### Protocol: finding a chosen formation energy within a set of crystals of space group Pna2_1

Which of 9 crystals of space group Pna2_1 has a formation energy of −0.9389 eV/atom, within 0.0700 eV/atom? The formation energy is calculated for one candidate at a time with SevenNet-l3i5 in SevenNet 0.13.0. The volume per atom of each candidate is known from earlier calculations and is listed in the table below.

```
candidate	volume per atom (Å³)
MgSiAs2	24.233
InAgS2	25.361
InCuO2	18.239
MgSiP2	21.313
LiInS2	23.553
MgSiN2	10.854
MgGeAs2	25.629
CsAlSiO4	16.988
LiGaO2	11.245
```

A guide for the search comes from earlier results for crystals of space group Pna2_1. Within this group, a larger volume per atom mostly goes with a higher formation energy.

We start with MgSiP2. Its formation energy comes out as −0.4380 eV/atom.

Because the last result exceeds the target, InCuO2 is taken next for its smaller volume per atom of 18.239 Å³. Its result is −0.9410 eV/atom.

The result matches the target of −0.9389 eV/atom within the tolerance, and this crystal is the one sought. The search ends after two runs.